This search aimed to find, among 11 crystals of three elements, one whose band gap came within 0.2 eV of 4.9 eV. Each candidate was calculated in turn with PW91 using GPAW. The crystal structures had been relaxed with r2SCAN before these calculations were made. The search made use of the mean atomic mass, known for every candidate, as listed in the following table.

```json
[
  {"candidate": "Si3GeO8 (P3)", "mean atomic mass (u)": 23.7},
  {"candidate": "AlNO4 (P3_121)", "mean atomic mass (u)": 17.5},
  {"candidate": "BaTeS2 (P-42_1m)", "mean atomic mass (u)": 82.3},
  {"candidate": "Al2CuAg (Pmm2)", "mean atomic mass (u)": 56.3},
  {"candidate": "In3AsP2 (Imm2)", "mean atomic mass (u)": 80.2},
  {"candidate": "Si3Sn4C (Pmm2)", "mean atomic mass (u)": 71.4},
  {"candidate": "ZrSiC2 (P3m1)", "mean atomic mass (u)": 35.8},
  {"candidate": "Si3GeO8 (P321)", "mean atomic mass (u)": 23.7},
  {"candidate": "Pb2SO5 (C2/m)", "mean atomic mass (u)": 65.8},
  {"candidate": "CdSnO2 (P2_1/m)", "mean atomic mass (u)": 65.8},
  {"candidate": "K3MoI6 (Fm-3m)", "mean atomic mass (u)": 97.5}
]
```

In selecting candidates, I relied on the trend found earlier for crystals of three elements: those with a higher mean atomic mass mostly showed a smaller band gap.

The first candidate was K3MoI6, whose band gap came out as 1.4 eV. The value fell short of the target, and Al2CuAg, whose mean atomic mass of 56.3 u was lower, was calculated next. It gave 0.0 eV. The calculation for Al2CuAg did not follow the rule of thumb and led away from the target, so the mean atomic mass was not the only factor. Further candidates were then tried. Since the result was too low, the next candidate was chosen with a lower mean atomic mass. This was Si3GeO8 (P3) (23.7 u), which gave 4.9 eV. This crystal therefore matched the target of 4.9 eV, and the search was complete after three runs.